The hunt through films that contain germanium for a given work function

The search covers 15 films that contain germanium, looking for one with a work function of 4.85 eV, within 0.04 eV. Each candidate is calculated separately with PBEsol in GPAW 26.7.0.

The table shows the mean nearest-neighbour distance for every candidate, taken from earlier calculations.

| candidate | crystal structure | film | mean nearest-neighbour distance (Å) |
|---|---|---|---|
| Zr2TaGe2(100) | P4/mbm | 6.9 Å | 2.677 |
| MoGe(001) | P2_13 | 7.4 Å | 2.509 |
| SiGeC(010) | Imm2 | 6.8 Å | 2.003 |
| Co3Ge2(11-20) | P-6m2 | 3.9 Å | 2.385 |
| NiGe(110) | Pnma | 4.3 Å | 2.367 |
| ZrHfSiGe(100) | Pmn2_1 | 5.7 Å | 2.574 |
| GePb(11-20) | P3m1 | 7.8 Å | 2.781 |
| Ti2Pt2SiGe(11-20) | R3m | 4.2 Å | 2.440 |
| YAlGe(010) | Cmcm | 5.2 Å | 2.848 |
| SrPd2Ge2(100) | I4/mmm | 8.7 Å | 2.608 |
| CaGe2(10-10) | P6_3mc | 3.5 Å | 2.621 |
| CaZn2Ge2(100) | P4/nmm | 6.3 Å | 2.629 |
| RhGe(001) | P2_13 | 4.9 Å | 2.466 |
| Ni2Ge(010) | Pnma | 3.8 Å | 2.393 |
| GeSb3(0001) | – | 15 Å, Ge at the surface | 2.842 |

The search is guided by earlier results for films that contain germanium, in which a larger mean nearest-neighbour distance usually came with a smaller work function. The search starts with RhGe(001), whose work function turns out to be 4.56 eV. The result lies below the target. We move to a crystal with a smaller mean nearest-neighbour distance, NiGe(110) (2.367 Å), and get 4.84 eV. That matches the target of 4.85 eV within the tolerance, so the search ends with this crystal.